## Selecting one of the crystals of space group Cm by its volume per atom

We want a crystal among 11 crystals of space group Cm whose volume per atom is 18.29 Å³ to within 0.60 Å³. Each candidate is calculated separately with PET-MAD-S 1.6+D3(BJ) in UPET 0.3.1. The mean atomic mass of each candidate is already known:

| candidate | mean atomic mass (u) |
|---|---|
| GaSb3Te2Se4 | 100.61 |
| Ga3InAs2P2 | 66.97 |
| AlGaIn2Sb4 | 101.67 |
| Sc4AlGa3N8 | 33.00 |
| Al2GaInSe6 | 71.23 |
| Ga3TeSe2 | 82.45 |
| Al2In2BAs5 | 66.90 |
| Cd3Te2S | 104.08 |
| Ga6TeSe3S2 | 70.58 |
| BeCu2SiSeS3 | 42.42 |
| Sb4Te3Se2S | 105.98 |

The choice follows a trend from earlier results for crystals of space group Cm: where the mean atomic mass is higher, the volume per atom is mostly larger as well.

1. For Ga3TeSe2, the first candidate, the calculated volume per atom is 26.44 Å³.
2. The result lies above the target. A crystal with a lower mean atomic mass comes next, Al2In2BAs5 (66.90 u), and gives 22.42 Å³.
3. A straight line through the two latest results reaches the target at a mean atomic mass near 50.92 u. BeCu2SiSeS3 has the closest mean atomic mass of the remaining crystals, 42.42 u, and yields 16.97 Å³.

No untried candidate has a mean atomic mass between 42.42 u and 66.90 u, which is where the results and the search rule place the wanted crystal. The search therefore stops here. Of all results, the one for BeCu2SiSeS3 came closest, with 16.97 Å³.